Search over thickness of a film with (001) faces for a target work function in MgZn2 (C2/c)

At which thickness of a film with (001) faces does the work function of MgZn2 (C2/c) come to 3.857 eV, within 0.007 eV? We answer this with r2SCAN runs in VASP. The only settings we can calculate are 4.8, 7.2, 9.7 and 12.1 Å.

We start at 12.1 Å and get 3.797 eV. The value from the first run, at an end of the range, is too low. The search therefore continues on the remaining side with 9.7 Å, and the result is 3.804 eV.

Right direction, too short a step. The next run at 7.2 Å gives 3.856 eV. This is within the tolerance, so the search stops here.